Among 10 crystals of four elements, we search for one with a Young's modulus of 196 GPa within 10 GPa, calculating each candidate separately with PET-OMat-S in UPET 0.3.1. Values of mean nearest-neighbour distance from earlier calculations are collected for all candidates in the following table.

<table>
<tr><th>candidate</th><th>structure</th><th>mean nearest-neighbour distance (Å)</th></tr>
<tr><td>Mn2In8CuAu</td><td>P422</td><td>2.79</td></tr>
<tr><td>AlGa3In2N6</td><td>Cm</td><td>1.98</td></tr>
<tr><td>Zr4NbCrN6</td><td>P-3m1</td><td>2.23</td></tr>
<tr><td>Al4NiCu2Rh</td><td>Pmm2</td><td>2.54</td></tr>
<tr><td>HfTiCrN3</td><td>I4mm</td><td>2.06</td></tr>
<tr><td>HfFePdSi2</td><td>I-4m2</td><td>2.45</td></tr>
<tr><td>CdFe2Co4Si</td><td>R-3m</td><td>2.39</td></tr>
<tr><td>Ti2Al3RhRu4</td><td>P4mm</td><td>2.61</td></tr>
<tr><td>Ti2V2NiSi3</td><td>Pm</td><td>2.43</td></tr>
<tr><td>Ga2InSbAs2</td><td>Imm2</td><td>2.56</td></tr>
</table>

The choice was guided by earlier results for crystals of four elements, among which those with a larger mean nearest-neighbour distance mostly have a lower Young's modulus. The first calculation, for Zr4NbCrN6, gives 326 GPa. Since the value is too high, the next candidate is Ga2InSbAs2, with a larger mean nearest-neighbour distance of 2.56 Å. Its result is 71 GPa. A linear estimate from the last two results points to a mean nearest-neighbour distance of about 2.40 Å. The closest remaining candidate is CdFe2Co4Si, with 2.39 Å, which gives 193 GPa. The search stopped here, since this crystal gives the required value within the tolerance.